Aim: the pressure that brings the Grüneisen parameter of TaAs (I4_1md) to 1.496, within 0.005. Method: PBEsol in VASP. My calculations are restricted to the settings 0, 4, 8 and 12 GPa, so I cannot evaluate any value in between.

My first calculation is at 0 GPa, with a result of 1.515. Because the starting setting was already at the edge of the range and its result was too high, the search can only move in one direction. I take 4 GPa and obtain 1.493. That meets the target of 1.496 within the tolerance, and the search ends after two runs.